The question here is at which uniaxial strain along z the pressure of KZnF3 (cubic perovskite) reaches 1.61 GPa, within 0.10 GPa. I answered it with PBEsol calculations in the unnamed plane-wave code. The calculations can only be done at -3, -2.4, -1.8, -1.2 and −0.6 %.

The first calculation is at −1.2 %. The result is 1.01 GPa. So far the result is too low. Since stretching a crystal lowers the pressure in it, the next setting should be −2.4 %. The run with −2.4 % gives 2.13 GPa. Following a straight line through the last two points, the target lies near −1.84 %. The next run is therefore at −1.8 %. It gives 1.56 GPa. This is within the tolerance. The search is complete.